My question here is simple: what biaxial strain in the (0001) plane brings the density of Ti4CN3 (R-3m) to 5.470 g/cm³, give or take 0.020 g/cm³? To find out, I ran PBE calculations in Quantum ESPRESSO. The settings available to me were limited to -4.5, -3, -1.5 and 0 %.

I started at 0 % and got 5.240 g/cm³. So far the value was too low. It is well established that stretching a crystal usually lowers its density, so the next setting to try was -1.5 %, and it gave 5.352 g/cm³. Drawing a straight line through the last two results, I expect the target near -3.1 %. I ran the closest available setting, -3 %, and got 5.468 g/cm³. That result lies within the tolerance, so three runs were all it took.